**The mean nearest-neighbour distance of RbBiO3 (cubic perovskite) as a function of strain along [110] under uniaxial stress**

For RbBiO3 (cubic perovskite) I wanted the strain along [110] under uniaxial stress at which the mean nearest-neighbour distance reaches 2.3258 Å, within 0.0010 Å. I searched for it with PET-OMat-S calculations in UPET 0.3.1. Runs can be done at -2.4, -1.6, -0.8 and 0 % and at no other setting.

I started at 0 %, which gave 2.3490 Å. The value so far is too high. Since stretching a crystal usually moves its atoms apart, I moved to -0.8 %, which gave 2.3412 Å. A straight line through the last two runs reaches the target at about -2.38 %. The nearest setting available is -2.4 %, and it gave 2.3258 Å. With 2.3258 Å at -2.4 %, the target of 2.3258 Å is met. The search took three runs.

All runs mentioned so far are listed below in the order in which they were run.

| strain (%) | mean nearest-neighbour distance (Å) |
|---|---|
| 0 | 2.3490 |
| -0.8 | 2.3412 |
| -2.4 | 2.3258 |